Question: at what biaxial strain in its plane is the band gap of SiSnSe2S2 (single layer) equal to 0.732 eV, within 0.008 eV? Method: r2SCAN+D3(BJ) calculations with GPAW. The structures used here come from an earlier relaxation with r2SCAN, a different method. The choice is limited to 0, +1.5, +3 and +6 %, the only settings at which runs can be made.

Start with +1.5 %: the result is 0.604 eV. That is too low, and one run does not show which way to go, so we try +6 %. It gives 0.733 eV. That is close enough to 0.732 eV, so we stop. Between the runs, exactly 0.732 eV would lie at about +5.97 %, by interpolation.